### Which of the crystals that contain tungsten has the maximum zone-centre phonon frequency without LO shift I was after

I wanted to find, among 12 crystals that contain tungsten, one with a maximum zone-centre phonon frequency without LO shift of 330.0 cm⁻¹ give or take 30.0 cm⁻¹. Each candidate was calculated in turn with vdW-DF-cx in SIESTA.

The mean atomic mass is already known for every candidate, as listed below.

\begin{tabular}{lr}
\hline
candidate & mean atomic mass (u) \\
\hline
HfW3C2 (P6\_3/mmc) & 125.7 \\
WMo (Cmme) & 139.9 \\
WSe3 (P6/mmm) & 105.2 \\
WO3 (P6/mmm) & 58.0 \\
WSe2 (P6\_3/mmc) & 113.9 \\
CrWSe2S2 (P3m1) & 76.3 \\
W2MoO9 (Cmmm) & 50.6 \\
InWO4 (Cmmm) & 60.4 \\
WS3 (P6/mmm) & 70.0 \\
WS2 (R3m) & 82.7 \\
WSnO5 (I4mm) & 54.6 \\
WMoSe4 (P-6m2) & 99.3 \\
\hline
\end{tabular}

Among crystals that contain tungsten, a higher mean atomic mass has mostly gone with a lower maximum zone-centre phonon frequency without LO shift in earlier results. I relied on that when picking candidates. For WSe2, my first candidate, the maximum zone-centre phonon frequency without LO shift is 298.9 cm⁻¹. That is too low. The next candidate has a lower mean atomic mass. It is WSe3, at 105.2 u, and it gives 265.4 cm⁻¹. That result for WSe3 goes against the trend, so the mean atomic mass alone doesn't decide it. I continued from this point. To bring the value up, WMoSe4 is chosen for its lower mean atomic mass (99.3 u). Result: 346.4 cm⁻¹. So this crystal is the answer, after three runs.